**Determination of the pressure at which Ta (bcc) attains a given density of states near the Fermi level**

The density of states near the Fermi level of Ta (bcc) is to be brought to 1.245 states/eV per atom, with a tolerance of 0.004 states/eV per atom, by varying the pressure. All values are obtained from PBE calculations in PySCF. The geometries were taken from an earlier relaxation carried out with PBEsol. It is assumed that runs are possible at 0, 4, 8, 12 and 16 GPa and at no other settings.

The first run, at 4 GPa, gives 1.266 states/eV per atom. As the result lies too high and one run gives no direction, a second calculation is carried out at 12 GPa. It yields 1.222 states/eV per atom. A straight line through the last two runs reaches the target at about 7.8 GPa. The nearest available setting is 8 GPa, which gives 1.243 states/eV per atom. This is within the tolerance, and the search is ended.